This section searches 16 crystals of space group Cmcm that contain sulfur for a crystal with a volume per atom of 14.769 Å³, allowing a deviation of 0.500 Å³. Calculations with PBE in the unnamed plane-wave code are carried out for one candidate after another. Each candidate's mean atomic mass is known beforehand and appears in the following table.

```
candidate  mean atomic mass (u)
Sn3Se2S                    91.0
S                          32.1
Sn2PbS3                    90.1
MgBeS3                     25.9
SbS                        76.9
PbS                       119.6
Hf3S5                      87.0
WS                        108.0
In2SiS5                    52.3
Cd2S                       85.6
SbS2                       62.0
MoS2                       53.4
BiS                       120.5
H6C2SO2                     8.6
Be2S                       16.7
BaAuS                     122.1
```

In earlier results for crystals of space group Cmcm that contain sulfur, those with a higher mean atomic mass mostly had a larger volume per atom. The search relies on this trend when choosing candidates.

The calculation for MoS2, the first candidate, gives 18.041 Å³. The result lies above the target, so the search turns to S, whose mean atomic mass of 32.1 u is lower. Its calculated value is 30.571 Å³. Here the rule of thumb fails: S moves the result away from the target. The mean atomic mass alone cannot predict the outcome, so the search proceeds. Because the last result is too high, the search moves to a crystal with a lower mean atomic mass, namely H6C2SO2 (8.6 u). The result is 11.305 Å³. Drawing a straight line through the two most recent results points to a mean atomic mass near 12.8 u. Among the crystals left, Be2S, at 16.7 u, is nearest, and its result is 15.102 Å³. This crystal meets the target of 14.769 Å³ within the tolerance, and the search ends after four runs.